The target is a volume per atom of 19.9 Å³ for Cu2PbAsP (P4mm), within 0.1 Å³. The setting to vary is the pressure. Each run uses PET-OMat-S in UPET 0.3.1. The available settings are 0, 2, 4, 6 and 8 GPa. No others can be used.

The first run is at 0 GPa. It gives 21.2 Å³. The value so far is too high. We know that pressure lowers the volume per atom. The next setting is therefore 4 GPa. It gives 19.9 Å³. The target of 19.9 Å³ is met within the tolerance. The search stops here.